For ZnSe (zinc blende) we seek the pressure that brings its band gap to 2.534 eV, allowing a tolerance of 0.010 eV. The calculations are run with HSE06@PBE in GPAW 26.7.0. Before these calculations were made, each structure was relaxed using PBEsol. It should be borne in mind that the computations are limited to 0, 1, 2 and 3 GPa.

A first calculation at 0 GPa yields 2.392 eV. With the first run made at a limit of the range and its value too low, settings on only one side are left for consideration. 2 GPa is selected next. The result is 2.534 eV. This meets the target of 2.534 eV within the tolerance, and the search ends after two runs.